# Pressure required for a given density of Se (R-3m)

At what pressure does the density of Se (R-3m) equal 5.9 g/cm³ to within 0.1 g/cm³? This is determined by r2SCAN+D3(BJ) calculations in VASP. The set of permitted settings is restricted to 0, 2, 4 and 8 GPa.

At 8 GPa the calculation yields 6.1 g/cm³.

It is known that pressure raises the density. With the present value too high, the next run uses 2 GPa and gives 5.4 g/cm³.

The target lies between the results at 2 GPa and 8 GPa, so the next run is at 4 GPa, between the two. It gives 5.6 g/cm³.

None of the available settings gives a result within the tolerance of the target value. The results for 4 GPa and 8 GPa, which are neighbours, enclose 5.9 g/cm³. The closer one belongs to 8 GPa and amounts to 6.1 g/cm³. Linear interpolation places the target at about 6.4 GPa.

The runs are summarized in the following table, in chronological order.

```
pressure (GPa),density (g/cm³)
8,6.1
2,5.4
4,5.6
```